Setting the volume per atom of HfMoN2 (P-6m2) through the biaxial strain in the (10-10) plane

The biaxial strain in the (10-10) plane is sought at which the volume per atom of HfMoN2 (P-6m2) reaches 11.251 Å³, within 0.020 Å³. This is answered by calculations with MACE-MPA-0 in MACE 0.3.16. No settings other than -0.8, 0, +0.8 and +1.6 % can be used for the runs.

First, 0 % is tried. It gives 11.035 Å³. The present value is too low. The side to search is set by a known relation: stretching a crystal usually gives it more volume. Accordingly +0.8 % is used. It yields 11.140 Å³. A straight line through the last two runs reaches the target at about +1.65 %. The nearest available setting is +1.6 %. It gives 11.250 Å³. This lies within the tolerance of the target. The search is finished after three runs.